Screening films that contain silicon for a target ionisation energy

Among 11 films that contain silicon, the workflow seeks one with an ionisation energy within 0.100 eV of 4.240 eV, calculating the ionisation energy with PBEsol in the unnamed plane-wave code for one candidate at a time. The table lists the mean nearest-neighbour distance for each candidate, taken from earlier calculations.

| candidate | crystal structure | film | mean nearest-neighbour distance (Å) |
|---|---|---|---|
| Zr5Si5Se4O16(001) | – | 13 Å, Se at the surface | 1.8173 |
| KAgSiO3(001) | C2/c | 5.0 Å | 1.8516 |
| TaSiC2(11-20) | P3m1 | 8.0 Å | 1.9122 |
| Ti2Pt2SiGe(11-20) | R3m | 8.3 Å | 2.4701 |
| SiGeO4(110) | C222_1 | 5.0 Å | 1.6598 |
| SrCu2SiS4(100) | I-42m | 9.2 Å | 2.2721 |
| ZrSiO4(001) | I4_1/a | 13.1 Å | 1.7347 |
| Sc2Si2O7(110) | C2/m | 10.1 Å | 1.7093 |
| TiSiO4(001) | P2_1 | 4.8 Å | 1.6465 |
| CdSiP2(110) | I-42d | 6.0 Å | 2.2800 |
| Si2CN4(010) | P2_1/m | 4.1 Å | 1.5140 |

Among films that contain silicon, earlier results show that a larger mean nearest-neighbour distance mostly goes with a lower ionisation energy. This guides the choice of candidates. First, Zr5Si5Se4O16(001) is calculated. Its ionisation energy is 4.771 eV. Since the value is too high, the next candidate is TaSiC2(11-20), whose mean nearest-neighbour distance is larger (1.9122 Å). Result: 4.253 eV. With this crystal the target 4.240 eV is met, and the search ends after two runs.